We want to find the pressure at which TaVN2 (P-6) has a density of 10.825 g/cm³, give or take 0.010 g/cm³. To find it, we run LDA in SIESTA. The set of possible runs is limited to 0, 1.5, 3, 4.5 and 6 GPa.

We start at 0 GPa and get 10.780 g/cm³. The current value is too low. It is known that pressure raises the density. Following that, the next setting is 1.5 GPa, with a result of 10.829 g/cm³. This is close enough to the target of 10.825 g/cm³, and we can stop.